# Adjusting pressure to obtain a given lattice parameter a for GaCuSeS (Cc)

Aim: the pressure that brings the lattice parameter a of GaCuSeS (Cc) to 7.59 Å, within 0.01 Å. Method: PBEsol in GPAW. My calculations are restricted to the settings 0, 2, 4 and 8 GPa, so I cannot evaluate any value in between.

At 2 GPa, the first calculation yields 7.64 Å.

The last run left the value too high. Given that pressure usually shortens the lattice parameters, the next setting should be 8 GPa. With it I get 7.50 Å.

A straight line through the last two runs reaches the target at about 4.1 GPa. The nearest available setting is 4 GPa, which gives 7.59 Å.

That meets the target of 7.59 Å within the tolerance, and the search ends after three runs.